## Density of La2LuYO6 (Pm) as a function of strain along [100] under uniaxial stress

Here the density of La2LuYO6 (Pm) should come out at 7.186 g/cm³, within 0.009 g/cm³. The unknown is the strain along [100] under uniaxial stress. We search for it with MACE-MPA-0 runs in MACE. Runs are only possible at -3, -1.5, 0, +1.5 and +3 %.

To begin, we take 0 %. This yields 7.095 g/cm³. So far the value is too low. Since stretching a crystal usually lowers its density, the search moves to −1.5 %. The result is 7.141 g/cm³.

On a straight line through the last two results, the target lies at about −3.0 %. At −3 %, the nearest available setting, we get 7.185 g/cm³. This meets the target of 7.186 g/cm³. We stop here.